Search among point defects in crystals that contain tellurium for a target change in volume per atom

Which of 12 point defects in crystals that contain tellurium has a change in volume per atom of -1.453 %, within 0.100 %? Candidates are run in turn with LDA in CP2K.

The candidates and their distances to the site's neighbours, as obtained in earlier calculations, are listed here.

```json
[
  {"candidate": "As2Te3", "crystal structure": "R-3m", "defect": "Pb-doped, cell of 35 atoms", "mean distance to neighbours (Å)": 2.839},
  {"candidate": "GeBi2Te4", "crystal structure": "R-3m", "defect": "Al-doped, cell of 28 atoms", "mean distance to neighbours (Å)": 2.894},
  {"candidate": "SnPbTeS", "crystal structure": "R3m", "defect": "Bi-doped, cell of 28 atoms", "mean distance to neighbours (Å)": 3.004},
  {"candidate": "HgZnTe2", "crystal structure": "P3m1", "defect": "Sb-doped, cell of 36 atoms", "mean distance to neighbours (Å)": 2.593},
  {"candidate": "Te", "crystal structure": "C2", "defect": "Sb-doped, +1.5% biaxial strain in the (11-20) plane, cell of 24 atoms", "mean distance to neighbours (Å)": 2.954},
  {"candidate": "Ge2BiSbTe5", "crystal structure": "Cm", "defect": "Pb-doped, cell of 36 atoms", "mean distance to neighbours (Å)": 3.118},
  {"candidate": "GaIn2Te3", "crystal structure": "P-3m1", "defect": "Sn-doped, cell of 24 atoms", "mean distance to neighbours (Å)": 3.050},
  {"candidate": "Sn3TeSe2", "crystal structure": "P-3m1", "defect": "Bi-doped, cell of 24 atoms", "mean distance to neighbours (Å)": 3.057},
  {"candidate": "HgTe", "crystal structure": "zinc blende", "defect": "6.25% As", "mean distance to neighbours (Å)": 2.549},
  {"candidate": "CdHg2Te3", "crystal structure": "P3m1", "defect": "Br-doped, cell of 24 atoms", "mean distance to neighbours (Å)": 2.949},
  {"candidate": "SiTe2", "crystal structure": "CdI2 type", "defect": "Cd-doped, cell of 27 atoms", "mean distance to neighbours (Å)": 2.859},
  {"candidate": "GaIn2Te2Se", "crystal structure": "P3m1", "defect": "25% Pb", "mean distance to neighbours (Å)": 3.160}
]
```

Earlier results for point defects in crystals that contain tellurium show that those with a larger distance to the site's neighbours mostly have a larger change in volume per atom. This guides the choice of candidates. Run 1: Pb-doped As2Te3, -0.468 %. The value exceeds the target. Next is Sb-doped HgZnTe2, which has a smaller distance to the site's neighbours (2.593 Å). Result: -0.547 %. Above target. The next candidate, HgTe with 6.25% As, has a smaller distance to the site's neighbours of 2.549 Å and returns -1.722 %. Result of three runs: the target of -1.453 % was not reached. According to the data collected and the rule used to choose candidates, the wanted crystal should have its distance to the site's neighbours between 2.549 Å and 2.593 Å. No untried candidate lies in that interval. The nearest value was -1.722 %, for HgTe with 6.25% As.